**Volume per atom of InTe (rock salt) as a function of strain along [110] under uniaxial stress**

At which strain along [110] under uniaxial stress does the volume per atom of InTe (rock salt) come to 29.24 Å³, within 0.02 Å³? Calculations with PBEsol in VASP give the answer. Calculations are available only at the following settings: -2, -1, 0, +1 and +2 %.

At -1 %, the first run gives 29.13 Å³. The value so far is too low. Since stretching a crystal usually gives it more volume, the next run moves to +1 %, which gives 29.32 Å³. A straight line through the two latest points meets the target at roughly +0.2 %, so the next run is at the nearest available setting, 0 %. It yields 29.23 Å³. This meets the target within the tolerance. In total the search took three runs.